A search over films that contain platinum for a set density of states near the Fermi level

Which crystal has a density of states near the Fermi level of 0.47 states/eV per atom, within 0.02 states/eV per atom? There are 9 films that contain platinum to choose from. We calculate the density of states near the Fermi level for one at a time, with r2SCAN in the unnamed plane-wave code. Each candidate's mean nearest-neighbour distance is known from earlier calculations and is shown in the table.

| candidate | crystal structure | film | mean nearest-neighbour distance (Å) |
|---|---|---|---|
| ZnCuAgPt(110) | Pmm2 | 8.9 Å | 2.60 |
| PdPt2(110) | I4/mmm | 9.8 Å | 2.74 |
| Y2ZnPt(110) | P4/mmm | 5.0 Å | 2.84 |
| Ti2Pt6Si3Ge(100) | – | 8 Å, Ti at the surface | 2.47 |
| Co3Pd2PtO6(100) | – | 13 Å, O at the surface | 1.86 |
| Ta10CoPtMo8(110) | – | 9 Å, Pt at the surface | 2.68 |
| NiPtGe2(010) | Pmn2_1 | 16.7 Å | 2.41 |
| TiPt3(111) | Cu3Au type | 9.0 Å | 2.63 |
| Pt2SiGe(100) | Pmma | 5.0 Å | 2.44 |

To choose, we look at earlier results for films that contain platinum. There, a higher density of states near the Fermi level mostly goes with a larger mean nearest-neighbour distance.

For Y2ZnPt(110), the first candidate, we get 0.86 states/eV per atom.

The result lies above the target. So we turn to ZnCuAgPt(110), which has a smaller mean nearest-neighbour distance of 2.60 Å. Its value is 0.34 states/eV per atom.

By a linear estimate, the target needs a mean nearest-neighbour distance of about 2.66 Å. The nearest crystal left is Ta10CoPtMo8(110), with 2.68 Å. Its value is 0.66 states/eV per atom.

A linear estimate from the last two results gives a mean nearest-neighbour distance of about 2.63 Å. Among the crystals left, TiPt3(111) is nearest, at 2.63 Å. There we get 0.48 states/eV per atom.

So this is the crystal we wanted. The search took four runs.